The strain along [111] under uniaxial stress at which BaTe (rock salt) reaches a given band gap

To find the strain along [111] under uniaxial stress at which BaTe (rock salt) has a band gap of 2.24 eV (within 0.01 eV), calculations were run with B3PW91 using PySCF. The geometries were not relaxed with the method used for the values here, but with PBEsol. Within this data set, results can only be looked up at -4.5, -3, -1.5 and 0 %.

Starting at -1.5 %, the calculation gives 2.37 eV. The value is above the target, and a single run does not show the direction to take. A second run at 0 % gives 2.44 eV. A straight line through the last two runs reaches the target at about -4.3 %. The nearest available setting is -4.5 %, which gives 2.24 eV. The result is within the tolerance, so the search stops here.